## Finding the pressure that gives LiBr (rock salt) a desired Poisson's ratio

Suppose we need the Poisson's ratio of LiBr (rock salt) to be 0.2646, within 0.0020. Calculations with PBEsol in Quantum ESPRESSO 7.5 tell us which pressure achieves this. Calculations are available only at the following settings: 0, 5, 10 and 15 GPa.

We begin at 0 GPa and obtain 0.2297. The opening run was placed at the edge of the range of settings. Its result fell short of the target, which leaves only the settings on one side to explore. Moving to 10 GPa gives 0.2660. Since this agrees with 0.2646 within the tolerance, the search is complete after two runs. Exactly 0.2646 would correspond, by interpolation between the runs, to about 9.61 GPa.